This section asks one question. What strain along [100] under uniaxial stress gives Zr2VRu3Si3 (Amm2) a density of states near the Fermi level of 0.776 states/eV per atom, within 0.010 states/eV per atom? Runs with PBEsol in VASP settle it. We can compute results at -4.5, -3, -1.5 and 0 %, and at no other setting.

We start at -4.5 %. The result is 0.803 states/eV per atom. The search started from an extreme setting. That run gave a value that was too high. All remaining settings therefore lie on one side. The next choice was -1.5 %, which gave 0.693 states/eV per atom.

Since the target lies between the results at -4.5 % and -1.5 %, we choose -3 %. This gives 0.744 states/eV per atom. Two neighbouring settings, -4.5 % and -3 %, bracket the target of 0.776 states/eV per atom. Their results both fall outside the tolerance. No other settings lie between them. The best is -4.5 %, with 0.803 states/eV per atom. Interpolating in a straight line gives about -3.8 %.